### Selecting among crystals of space group Pnma by minimum direct gap

Using r2SCAN+D3(BJ) in the unnamed code, we calculate the minimum direct gap of 10 crystals of space group Pnma one by one until a value of 1.6 eV, within 0.2 eV, is found.

The mean atomic mass of each candidate is already known and is listed below.

| candidate | mean atomic mass (u) |
|---|---|
| LaF3 | 49 |
| H9C14I | 13 |
| SeC2S2N2 | 28 |
| BiSeBr | 123 |
| WTeSe | 130 |
| BiSBr | 107 |
| BiBrO | 102 |
| SeC | 45 |
| H4CN2O | 8 |
| LaScO3 | 46 |

For crystals of space group Pnma, earlier results indicate that the minimum direct gap is mostly smaller where the mean atomic mass is higher. This trend guides the search. The calculation begins with BiBrO and yields 3.3 eV. Being above the target, the result calls for a higher mean atomic mass. The next candidate, BiSeBr at 123 u, gives 2.0 eV. Drawing a straight line through the last two points gives a mean atomic mass of about 129 u for the target. WTeSe, with 130 u, is the nearest of those left and gives 1.2 eV. The results indicate that the wanted crystal should have a mean atomic mass between 123 u and 130 u, in line with the rule used to select candidates. None of the candidates not yet computed lies in this range. The closest value obtained was 2.0 eV, for BiSeBr, with 1.6 eV as the target. The search comprised three runs in total.